Out of 11 point defects in crystals that contain nitrogen, we want the one with a maximum gap near the Fermi level of 0.487 eV, within 0.100 eV. Calculations use PBEsol in VASP and treat one candidate at a time. Previous calculations have already given the distance to the site's neighbours of all candidates, summarised below.

```json
[
  {"candidate": "Si2GeN4", "crystal structure": "Imma", "defect": "6.25% C", "mean distance to neighbours (Å)": 1.94},
  {"candidate": "Al5GaN6", "crystal structure": "P31m", "defect": "16.7% O", "mean distance to neighbours (Å)": 1.97},
  {"candidate": "InAlN2", "crystal structure": "I-42d", "defect": "Pb-doped, +1.2% biaxial strain in the (001) plane, cell of 32 atoms", "mean distance to neighbours (Å)": 2.28},
  {"candidate": "ScGaIn2N4", "crystal structure": "P3m1", "defect": "Sn-doped, cell of 32 atoms", "mean distance to neighbours (Å)": 2.14},
  {"candidate": "Ga3AlN4", "crystal structure": "P3m1", "defect": "12.5% C", "mean distance to neighbours (Å)": 2.00},
  {"candidate": "ScIn3N4", "crystal structure": "Pm", "defect": "12.5% C", "mean distance to neighbours (Å)": 2.17},
  {"candidate": "Sc5AlN6", "crystal structure": "C2/m", "defect": "In-doped, cell of 24 atoms", "mean distance to neighbours (Å)": 2.28},
  {"candidate": "MgSiN2", "crystal structure": "I-42d", "defect": "Ga-doped, cell of 40 atoms", "mean distance to neighbours (Å)": 2.01},
  {"candidate": "Al3Ga2InN6", "crystal structure": "P3m1", "defect": "Cd-doped, cell of 36 atoms", "mean distance to neighbours (Å)": 2.19},
  {"candidate": "AlGa2N3", "crystal structure": "P3m1", "defect": "16.7% Zn", "mean distance to neighbours (Å)": 2.02},
  {"candidate": "Sr2CN2Cl2", "crystal structure": "C2/m", "defect": "12.5% S", "mean distance to neighbours (Å)": 1.72}
]
```

For point defects in crystals that contain nitrogen, earlier results suggest a simple rule: a larger distance to the site's neighbours usually means a smaller maximum gap near the Fermi level. We let this rule steer the search.

1. Our first candidate, Si2GeN4 with 6.25% C, gives 1.265 eV.
2. The value exceeds the target, so AlGa2N3 with 16.7% Zn, with a larger distance to the site's neighbours of 2.02 Å, comes next and gives 2.274 eV.
3. The result for AlGa2N3 with 16.7% Zn moved away from the target, against the rule of thumb. So the distance to the site's neighbours is not all that counts, and we continue the search. Since the value is too high, the next candidate should have a larger distance to the site's neighbours. In-doped Sc5AlN6 (2.28 Å) is chosen and gives 0.487 eV.

That makes it the crystal we set out to find.